For Si (P6_3/mmc), the thickness of a hydrogen-capped film with (10-10) faces is to be found at which the electron affinity comes to 3.85 eV, with a tolerance of 0.01 eV. The runs are done with PBE in Quantum ESPRESSO 7.5. Only the settings 6.7, 10, 13.3 and 16.7 Å can be used for the runs.

The search is started at 13.3 Å, where 3.82 eV results.

Too low a value is found, but one run does not show the direction. A second run at 16.7 Å gives 3.85 eV. The target of 3.85 eV is reached within the tolerance. No further settings were tried.